## Finding the pressure for a target lattice parameter a in CuPt (R-3m)

Calculations with MACE-MPA-0 in MACE are used to find a suitable pressure for CuPt (R-3m). The target is a lattice parameter a of 2.6865 Å. The tolerance is 0.0030 Å. Runs are possible only at the following settings: 0, 5, 10, 15 and 20 GPa.

The starting setting is 0 GPa. The calculated value there is 2.7363 Å. The value so far is too high. Since pressure usually shortens the lattice parameters, the next setting is taken from the side this points to. That setting is 5 GPa. It gives 2.7177 Å.

A straight line through the last two runs reaches the target at about 13.4 GPa. The nearest available setting is 15 GPa. The run at 15 GPa gives 2.6863 Å. The target of 2.6865 Å is met at 15 GPa, with 2.6863 Å.